Target density of states near the Fermi level for LiHg (CsCl type): search over share of Hg replaced by Mg

This search targets a density of states near the Fermi level of 0.35 states/eV per atom, within 0.01 states/eV per atom, for LiHg (CsCl type), varying the share of Hg replaced by Mg. All runs use PBEsol in FLEUR MaX-R8.1. The crystal structures had been relaxed beforehand with PBE. Runs can be performed at 0, 25, 50, 75 and 100 %, and at no other setting.

The first run, at 75 %, gives 0.40 states/eV per atom.

Being too high, and with the direction not yet known from one run, the result calls for a second run at 25 %. This gives 0.35 states/eV per atom. This meets the target within the tolerance. In total, two runs were needed.